Which of 10 crystals that contain indium has a band gap of 1.216 eV, within 0.100 eV? I calculate the band gap with revPBE in GPAW, one candidate at a time. The geometries were fixed in advance by a relaxation with PBEsol, and these calculations used them as they were.

The mean atomic mass of each candidate is already known and is listed below.

| candidate | structure | mean atomic mass (u) |
|---|---|---|
| In6Sb2AsP3 | Pm | 91.69 |
| InBi | P4/nmm | 161.90 |
| In2Si2O7 | C2/m | 36.16 |
| Ga2InN3 | P-3m1 | 49.38 |
| In12Bi2SbAs3P6 | P1 | 97.01 |
| BaZrIn6 | P4/mmm | 114.68 |
| InAlN2 | R-3m | 42.45 |
| ScInN2 | Pmmm | 46.95 |
| Sc2Al4GaInO12 | P1 | 28.72 |
| AlGa4In3Sb8 | Cm | 101.53 |

I choose the next candidate using a trend from earlier results: in crystals that contain indium, a higher mean atomic mass mostly comes with a smaller band gap.

My first calculation is for In12Bi2SbAs3P6, and it gives 0.000 eV.

The result lies below the target. Next I take Ga2InN3, with a lower mean atomic mass of 49.38 u, and obtain 0.586 eV.

To bring the value up, I go to a crystal with a lower mean atomic mass: Sc2Al4GaInO12 (28.72 u). It gives 3.734 eV.

A linear estimate based on the last two results points to a mean atomic mass of about 45.25 u. With 46.95 u, ScInN2 is the closest candidate left. It gives 1.236 eV.

This is the crystal I was looking for, so the search ends here.